For SiC (P6_3mc), the pressure is sought at which its maximum zone-centre phonon frequency without LO shift comes to 923 cm⁻¹, within 2 cm⁻¹, by means of PBEsol calculations performed with VASP 6.6.1. Calculations are available only at 0, 4, 8 and 12 GPa, so the answer can be given only in terms of these settings.

The search begins at 0 GPa, where the calculation yields 906 cm⁻¹.

The opening run used a setting at the limit of the range, and its value turned out to be too low. This left only one side of the range open, so the search moved on to 4 GPa, where the value was 923 cm⁻¹.

The result is thus within the tolerance, which concludes the search after two runs.